I ask at which pressure the mean nearest-neighbour distance of SrMgZrHfO6 (Pmm2) reaches 2.083 Å, within 0.001 Å, and answer it with PET-MAD-S 1.6 calculations in UPET. Only the settings 0, 2, 4 and 8 GPa are open to calculation.

The run at 0 GPa comes first and gives 2.089 Å. With the value too high at this point, I use the fact that pressure usually brings the atoms closer together. Accordingly I run 4 GPa next, which gives 2.077 Å. A linear estimate from the last two runs puts the target near 2.0 GPa. I run at 2 GPa, the closest available setting, and get 2.083 Å. With this value inside the tolerance, the search is complete after three runs.